Which of 9 films that contain silicon had an ionisation energy of 4.61 eV, to within 0.10 eV, was determined by calculating one candidate at a time with r2SCAN in VASP 6.6.1. The geometries used here came from an earlier relaxation with PBEsol.

Earlier calculations had already given the band gap of every candidate. These values were as follows.

| candidate | crystal structure | film | band gap (eV) |
|---|---|---|---|
| ZrSiO4(100) | I-4m2 | 3.7 Å | 4.3 |
| SiGe7(110) | C2/m | 13.0 Å, H-capped | 0.8 |
| SiGeN2O(010) | Cm | 7.5 Å | 2.1 |
| Si2GeC(11-20) | P3m1 | 3.4 Å | 0.7 |
| ZrSiSeO3(110) | – | 9 Å, Se at the surface | 1.6 |
| Si3Ge2(001) | C2/m | 16.0 Å, H-capped | 1.2 |
| SiGeO4(001) | P2_1/c | 9.3 Å | 3.3 |
| Si3Ge(11-20) | P3m1 | 7.7 Å, H-capped | 1.9 |
| MoSi3C4(11-20) | P3m1 | 6.2 Å | 0.2 |

Earlier results for films that contain silicon had shown that those with a larger band gap mostly had a higher ionisation energy. This guided the choice of candidates.

Si3Ge2(001) was calculated first and gave 4.86 eV.

This was too high, so a crystal with a smaller band gap came next: SiGe7(110), with 0.8 eV. It gave 4.57 eV.

With this result, the crystal that had been sought was found after two runs.